# A search over the biaxial strain in the (001) plane for a target in-plane stress of SiGe (Pmma)

The task is to find the biaxial strain in the (001) plane that brings the in-plane stress of SiGe (Pmma) to 0.7 GPa, within 0.1 GPa. Each run is a calculation with PBE in VASP. Calculations are available only at the following settings: -1, -0.5, +0.5 and +1 %.

A first calculation at -0.5 % yields -0.7 GPa. So far the result is too low. It is known that more stretching needs more tensile stress. The search therefore moves to +1 %. The value there is 1.4 GPa. A straight line through the two latest results suggests about +0.50 %. Since +0.5 % is the nearest setting, we run there. It gives 0.7 GPa. The result is close enough to 0.7 GPa. The search is complete after three runs.

The following table summarises the runs. The order is that in which they were carried out.

```
strain (%),in-plane stress (GPa)
-0.5,-0.7
1,1.4
0.5,0.7
```